For ZrS2 (Pca2_1), the strain along [100] under uniaxial stress was sought at which the calculated transverse strain equals 0.52 % within 0.05 %. All runs used r2SCAN in the unnamed plane-wave code. At -1.5, -0.75, +0.75 and +1.5 %, and at no other setting, runs could be performed.

The first run, at +1.5 %, gives -0.46 %. Because a crystal that is stretched in one direction usually shrinks across it, a result that is too low points to -0.75 % as the next setting. That run gives 0.25 %. From a straight line through the two most recent results, the target should be met at roughly -1.61 %. At -1.5 %, the nearest available setting, the result is 0.49 %. That is close enough to 0.52 %, and the search concludes after three runs.